**Finding a crystal of chosen change in volume per atom among zinc-doped crystals that contain oxygen**

This brief searches 8 zinc-doped crystals that contain oxygen for a change in volume per atom of -0.630 % within 0.100 %. Candidates are calculated one by one with SevenNet-l3i5 in SevenNet 0.13.0.

The table sets out the distance to the site's neighbours of every candidate, as known from earlier calculations.

| candidate | crystal structure | defect | mean distance to neighbours (Å) |
|---|---|---|---|
| AlGaIn2O6 | P-6m2 | Zn-doped, cell of 30 atoms | 2.1688 |
| YScAlInO6 | R3 | Zn-doped, cell of 40 atoms | 2.1258 |
| Cu4O3 | I4_1/amd | Zn-doped, cell of 28 atoms | 2.0270 |
| LaCuO2 | R-3m | Zn-doped, cell of 32 atoms | 1.8040 |
| In2O3 | R-3c | Zn-doped, cell of 30 atoms | 2.2044 |
| Na3CuO2 | R-3c | Zn-doped, cell of 24 atoms | 1.8014 |
| AlInO3 | R3c | Zn-doped, cell of 40 atoms | 2.2011 |
| LaYAlGaO6 | R3 | Zn-doped, cell of 40 atoms | 2.0676 |

In zinc-doped crystals that contain oxygen, as earlier results show, a smaller change in volume per atom mostly accompanies a larger distance to the site's neighbours. The search uses this as a guide.

First comes Zn-doped LaYAlGaO6. Its change in volume per atom is 2.327 %. That is too high. The next candidate has a larger distance to the site's neighbours: Zn-doped In2O3 (2.2044 Å), which gives -0.664 %. The result is close enough to the target, and the search among crystals stops here.